Selecting one of the crystals that contain strontium by its Young's modulus

Target: a Young's modulus of 185.69 GPa, within 8.00 GPa. Candidates: 12 crystals that contain strontium. Each is calculated with PBE in VASP, one at a time. Earlier calculations provide the formation energy for all candidates. They are listed here.

<table>
<tr><th>candidate</th><th>formation energy (eV/atom)</th></tr>
<tr><td>SrMg (CsCl type)</td><td>-0.057</td></tr>
<tr><td>Sr4H4BrCl3 (I4mm)</td><td>-1.536</td></tr>
<tr><td>Sr2TiPbO6 (P4mm)</td><td>-2.380</td></tr>
<tr><td>Sr2TiPbO6 (P4/mmm)</td><td>-2.339</td></tr>
<tr><td>Sr2HfTiO6 (Fm-3m)</td><td>-3.265</td></tr>
<tr><td>SrMgTe4 (P2_1/c)</td><td>-0.804</td></tr>
<tr><td>SrAu2 (P6/mmm)</td><td>-0.745</td></tr>
<tr><td>SrTi2SnO6 (Fm-3m)</td><td>-2.687</td></tr>
<tr><td>Sr2Ta2O7 (Fd-3m)</td><td>-3.019</td></tr>
<tr><td>Sr2Li2AsP (Pmm2)</td><td>-0.932</td></tr>
<tr><td>SrCo3O4 (Pm-3m)</td><td>-0.780</td></tr>
<tr><td>Ba3SrCl4F4 (I4mm)</td><td>-3.285</td></tr>
</table>

Earlier results for crystals that contain strontium show that those with a higher formation energy mostly have a lower Young's modulus. This guides the choice.

The first candidate is SrMgTe4. Its Young's modulus comes out at 31.00 GPa.

The value is below the target, so we pick a lower formation energy. SrTi2SnO6 has -2.687 eV/atom and gives 243.48 GPa.

A linear estimate from the last two results gives a formation energy of about -2.175 eV/atom. The closest remaining candidate is Sr2TiPbO6 (P4/mmm) (-2.339 eV/atom), which gives 190.95 GPa.

This crystal is the one that was looked for.